**Matching a target density across crystals that contain tin**

This search asks which of 10 crystals that contain tin has a density of 7.61 g/cm³, within 0.20 g/cm³. We calculate the density with PBEsol in VASP, one candidate at a time. Each candidate comes with a known mean atomic mass, listed below.

```
candidate,mean atomic mass (u)
SiGeSn2O8 (Immm),38.8
Cu3AuPd2Sn6 (R3),109.4
Ti2SnPbO6 (I4mm),51.8
Au5Pd3Sn8 (P-3m1),140.9
Hf2SnO6 (C222),63.5
LiPd2Sn (Heusler),84.6
Si2GeSnC2 (Cm),45.3
Zn2CdSn (F-43m),90.5
V3Sn (Pm-3n),67.9
Ni2CuSn (F-43m),74.9
```

For crystals that contain tin, earlier results link a higher mean atomic mass to a higher density in most cases, and the choice of the next candidate follows this trend. First, we calculate SiGeSn2O8 and obtain 6.22 g/cm³. To raise the value, the next candidate is Hf2SnO6, with a higher mean atomic mass of 63.5 u. It gives 4.38 g/cm³. Against the rule of thumb, Hf2SnO6 lands further from the target. The mean atomic mass alone does not decide the outcome. Since the value is too low, we move to a higher mean atomic mass and calculate Cu3AuPd2Sn6 (109.4 u), which yields 9.33 g/cm³. The last two results, joined by a straight line, point to a mean atomic mass of about 93.5 u. Of the candidates left, Zn2CdSn lies closest with 90.5 u. It gives 7.53 g/cm³. Zn2CdSn meets the target with 7.53 g/cm³, after four runs.